## Pressure and the band gap of Ga2S3 (Cc): locating a target value

Exercise: at which pressure does the band gap of Ga2S3 (Cc) reach 1.71 eV, within 0.02 eV? We answer this with calculations using LDA in Quantum ESPRESSO 7.5. The structures used here come from an earlier relaxation with r2SCAN. The allowed settings are 0, 2, 4 and 8 GPa. We cannot run a calculation at any other setting.

Start with 0 GPa. The calculation returns 1.61 eV. The first run used a setting at one end of the range, and its value is too low. Only settings on one side remain. The next run uses 4 GPa. It gives 1.78 eV. A linear estimate from the last two runs gives about 2.4 GPa. The nearest available setting is 2 GPa. There we get 1.70 eV. This meets the target of 1.71 eV within the tolerance. The search took three runs.